Density among crystals of space group Cmcm

Among 9 crystals of space group Cmcm, a crystal with a density within 0.20 g/cm³ of 8.99 g/cm³ is sought. Each candidate is calculated in turn with LDA, using Quantum ESPRESSO. The mean atomic mass of each candidate is already known and is listed below.

```
candidate  mean atomic mass (u)
BaFe2Te3                  105.3
TiNi                       53.3
WSiGe                      94.9
NiHO2                      22.9
BaFe2Se3                   81.0
TaSi2                      79.0
LaSi6                      43.9
BaFe2S3                    57.5
ZrSi                       59.7
```

Among crystals of space group Cmcm, a higher mean atomic mass has mostly gone with a higher density in earlier results, and the search uses this as a guide. Starting with NiHO2, the result is 5.09 g/cm³. This is too low, so a crystal with a higher mean atomic mass is next: TaSi2, with a mean atomic mass of 79.0 u. It gives 9.08 g/cm³. This result lies within the tolerance, so this crystal is the one looked for.